The task is to locate the pressure at which BaHfTi2O6 (R32) reaches a maximum atomic spin moment of 0.48 μB, with a tolerance of 0.01 μB. Calculations were done with PBEsol in VASP 6.6.1. Runs are available only at 0, 3, 6 and 9 GPa.

Starting at 0 GPa yields 0.58 μB. Too high at the extreme setting means every candidate left lies on one side of it. The next run uses 3 GPa and returns 0.53 μB. The next setting comes from a straight line through the last two runs, which hits the target at roughly 6.0 GPa. Nearest available is 6 GPa, with 0.48 μB. The result meets the target (0.48 μB) within tolerance. Search complete.